Sequential r2SCAN calculations in the unnamed plane-wave code are used to identify, among 10 crystals that contain molybdenum, a crystal with a minimum direct gap of 0.82 eV within 0.09 eV. Geometries were taken from a preceding r2SCAN+rVV10 relaxation.

The candidates and their known mean atomic mass:

| candidate | structure | mean atomic mass (u) |
|---|---|---|
| WMoSeS3 | Pm | 76 |
| W3MoSe8 | P-6m2 | 107 |
| Mo2Te3S | Cm | 101 |
| W3MoTe8 | P-6m2 | 139 |
| MoO3 | P2_1/m | 36 |
| ZnMoO4 | C2/c | 38 |
| W3MoS8 | P-6m2 | 75 |
| W3MoO8 | P-6m2 | 65 |
| Mo4Te5S3 | Cm | 93 |
| WMo3Te6Se2 | P3m1 | 116 |

Previous results for crystals that contain molybdenum establish a tendency for the minimum direct gap to be smaller where the mean atomic mass is higher. The search makes use of this.

For W3MoS8, the first candidate, the calculated minimum direct gap is 1.55 eV. The next candidate, W3MoSe8, has a higher mean atomic mass of 107 u, chosen because the last result was too high. Its result is 1.32 eV. Since the result is too high, the next candidate has a higher mean atomic mass. WMo3Te6Se2, with 116 u, gives 0.37 eV. We find no crystal that meets the criterion. The expected mean atomic mass lies between 107 u and 116 u, as inferred from the computed values and the rule used to select candidates. None of the candidates not yet computed has a mean atomic mass in that range. The closest computed value, 0.37 eV, belongs to WMo3Te6Se2.